Locating a target value of Debye temperature among crystals that contain germanium

Which of 9 crystals that contain germanium has a Debye temperature of 279 K within 10 K? To answer this, candidates were calculated one after another using MACE-MPA-0 as implemented in MACE. The volume per atom of each candidate, as known from earlier calculations, is listed in the table below.

```
candidate	volume per atom (Å³)
Si5Ge2C3 (Cm)	13.90
Sc10Si3Ge3 (P-62m)	20.04
Si4Ge7Sn3 (R3m)	24.76
NiPdIr2Ge4 (Pm)	15.49
RuGe2 (Cmce)	16.66
Mg2SiGeN4 (Pc)	11.52
CaCu2GeTe4 (Aem2)	29.56
SiGeSn2 (P2_1/m)	28.07
GeSn (zinc blende)	28.48
```

The choice of the next candidate draws on earlier results for crystals that contain germanium, in which a larger volume per atom was mostly accompanied by a lower Debye temperature.

Starting with NiPdIr2Ge4, the calculated Debye temperature is 300 K.

Since the result is too high, a candidate with a larger volume per atom was selected, namely RuGe2 (16.66 Å³), which gives 274 K.

This crystal is therefore the one sought, and the search ends here.